Screening crystals of space group P-4m2 for a given minimum direct gap

Which of 14 crystals of space group P-4m2 has a minimum direct gap of 0.480 eV, within 0.100 eV? The minimum direct gap is calculated with PBE in GPAW, one candidate at a time. The crystal structures were relaxed beforehand with PBEsol.

The known mean atomic masses of the candidates are listed below.

```
candidate    mean atomic mass (u)
ScAlAs2                        55
ScAlP2                         33
Cs2Ge2I3Cl3                    90
Ga3AsP2                        58
HfSnO4                         60
Zr2HfSnO8                      51
MgHgS2                         72
Cs2Sn2I3Cl3                    99
ScAlN2                         25
RbTiCuN2                       45
GaInN2                         53
AlInAs2                        73
ZrHfO4                         56
Zn2SeS                         60
```

Within crystals of space group P-4m2, mean atomic mass and minimum direct gap mostly move in opposite directions in earlier results, with a higher mean atomic mass giving a smaller minimum direct gap. This guides which candidate comes next.

First up is MgHgS2, with a result of 1.149 eV. That lies above the target. Choosing a higher mean atomic mass leads to Cs2Ge2I3Cl3, at 90 u, which gives 0.411 eV. This crystal is the one that was looked for, so the search ends here.